Finding the right biaxial strain in the (0001) plane for a chosen mean nearest-neighbour distance in HfS2 (CdI2 type)

For HfS2 (CdI2 type), the aim is a mean nearest-neighbour distance of 2.545 Å, within 0.001 Å. The question is what biaxial strain in the (0001) plane gets there, and PBE+D3(BJ) calculations in GPAW answer it. Runs are possible at -1, -0.5, 0, +0.5 and +1 %, and at no other settings.

Starting at 0 %, the calculation gives 2.541 Å. The result so far is too low, and physics points the way: stretching a crystal usually moves its atoms apart. Moving accordingly to +0.5 % gives 2.545 Å. This lands close enough to the target of 2.545 Å, and the search stops there.